Finding the strain along [010] under uniaxial stress that gives Cr3WMo2N6 (Cm) a chosen volume per atom

This search looks for the strain along [010] under uniaxial stress that gives Cr3WMo2N6 (Cm) a volume per atom of 9.16 Å³, to within 0.01 Å³. Each run is a SevenNet-l3i5 calculation in SevenNet. Calculations are available only at -3, -2, -1 and 0 %.

The search starts at -1 %. This gives 9.21 Å³. The last result was too high. In general, stretching a crystal usually gives it more volume. This led to -3 % as the next setting, with a result of 9.11 Å³. By a linear estimate, the target lies at about -2.0 %. The run is made at -2 %, the nearest possible setting. It yields 9.16 Å³. This is within the tolerance, and the search ended.

The runs are collected in the table below. They are listed in the order in which they were carried out.

```
strain (%)  volume per atom (Å³)
-1                          9.21
-3                          9.11
-2                          9.16
```